**Selection by maximum zone-centre phonon frequency without LO shift among crystals that contain selenium**

The task is to find which of 12 crystals that contain selenium has a maximum zone-centre phonon frequency without LO shift of 133.73 cm⁻¹, within 7.00 cm⁻¹. The maximum zone-centre phonon frequency without LO shift is calculated for one candidate at a time with PET-OMat-S in UPET.

Earlier calculations provide the mean nearest-neighbour distance for every candidate, as given in the following table.

```
candidate             mean nearest-neighbour distance (Å)
NaLi2ZrCuSe4 (P-42m)                                 2.60
BeCdSeS (R3m)                                        2.31
Mg3PbSe2S2 (Cmmm)                                    2.71
ScAgSe2 (P4/mmm)                                     2.77
Pb7Se3S4 (R-3m)                                      3.04
ZnCdSe2 (P6_3mc)                                     2.54
Cd4SnSe3S2 (R-3m)                                    2.83
Sn2Pb3Te3Se2 (Imm2)                                  3.11
Ca2Hg2SeC (P-6)                                      2.81
Hf2Pt2SeS7 (Cm)                                      2.45
TiWSe5 (I4mm)                                        2.40
Zn3CdSeS3 (P3m1)                                     2.39
```

Among crystals that contain selenium, a larger mean nearest-neighbour distance has in earlier results mostly gone with a lower maximum zone-centre phonon frequency without LO shift, and the selection is made accordingly. First, ScAgSe2 was calculated, giving 178.31 cm⁻¹. As the value is too high, the search moved to a larger mean nearest-neighbour distance, choosing Cd4SnSe3S2 (2.83 Å). The calculation gave 208.08 cm⁻¹. For Cd4SnSe3S2, the result moved in the wrong direction. This shows that the mean nearest-neighbour distance is not all that matters. The search continues with the remaining candidates. As the value is too high, the search moved to a larger mean nearest-neighbour distance, choosing Pb7Se3S4 (3.04 Å). The calculation gave 214.68 cm⁻¹. Against expectation, Pb7Se3S4 gave a result further from the target. The mean nearest-neighbour distance does not account for everything, and the search goes on. As the value is too high, the search moved to a larger mean nearest-neighbour distance, choosing Sn2Pb3Te3Se2 (3.11 Å). The calculation gave 132.38 cm⁻¹. The result matches the target of 133.73 cm⁻¹, so this is the crystal that was looked for. The search took four runs.